# Identification of a crystal with a specified minimum direct gap among crystals of three elements

Among 15 crystals of three elements, a crystal with a minimum direct gap of 2.55 eV (tolerance 0.10 eV) was sought. Each candidate was calculated in turn with r2SCAN in VASP. Before these calculations, all structures were relaxed with PBEsol.

Known values of the mean atomic mass for the candidates are tabulated below.

```
candidate          mean atomic mass (u)
LiNbO3 (R-3)                       29.6
Mg3FeS8 (R-3)                      32.1
MgPb3S4 (R-3m)                     96.8
Ba3SeO2 (I4/mmm)                   87.2
Zn2TeSe (P-4m2)                    84.3
Mg5ZnS6 (C2/m)                     31.6
Al2AsP (R3m)                       40.0
WGe2O5 (C2/m)                      51.1
LuNbO4 (P-4m2)                     55.3
InAgO2 (R-3m)                      63.7
WTeO6 (P2_1/c)                     50.9
LuNbO4 (I4_1/amd)                  55.3
AlBiSe3 (R3c)                      94.6
HfSi5Ge6 (P3m1)                    62.9
In2CdSe4 (I-4)                     94.0
```

The candidates were ordered using a trend found in earlier results for crystals of three elements: those with a higher mean atomic mass mostly had a smaller minimum direct gap.

The search started with LiNbO3, which gave 4.41 eV. With the result too high, the search moved to a higher mean atomic mass: InAgO2 (63.7 u), which gave 1.54 eV. A straight line through the last two results put the target at a mean atomic mass of about 51.7 u. Of the remaining candidates, WGe2O5 came nearest (51.1 u) and gave 3.16 eV. Since the value exceeded the target, LuNbO4 (P-4m2) was chosen for its higher mean atomic mass of 55.3 u. The result was 2.51 eV. The result met the target of 2.55 eV within the tolerance, so this was the crystal being sought.